The task is to find, among 12 crystals of three elements, a crystal whose basal-plane thermal expansion coefficient at 300 K is 12.76 ×10⁻⁶/K within 1.00 ×10⁻⁶/K. Each candidate is calculated in turn with PBEsol, using VASP 6.6.1.

The following table lists the Debye temperature of the candidates, as found in earlier calculations.

| candidate | elastic Debye temperature (K) |
|---|---|
| KNaTe (P4/nmm) | 182 |
| K4ZnAs2 (R-3m) | 181 |
| TiAlCu (I4mm) | 486 |
| RbIO3 (R3m) | 245 |
| GaAlN2 (P4/mmm) | 890 |
| BaLiAs (P-6m2) | 256 |
| Sc2AlN3 (P-3m1) | 916 |
| Al3SbP2 (P3m1) | 399 |
| RbScS2 (R-3m) | 354 |
| YScN2 (P3m1) | 458 |
| ZrTaC2 (R-3m) | 641 |
| BaAgBi (P6_3/mmc) | 185 |

Previous results for crystals of three elements suggest that a higher Debye temperature generally accompanies a smaller basal-plane thermal expansion coefficient at 300 K. The choice of candidate is guided by this. For the first candidate, Al3SbP2, we obtain a basal-plane thermal expansion coefficient at 300 K of 3.12 ×10⁻⁶/K. Since the value is too low, we choose RbIO3, with a lower Debye temperature of 245 K, and obtain 43.01 ×10⁻⁶/K. A straight line through the last two results puts the target at a Debye temperature of about 362 K. Of the candidates left, RbScS2 (354 K) comes nearest, and it gives 13.53 ×10⁻⁶/K. This crystal is therefore the one we wanted, found after three runs.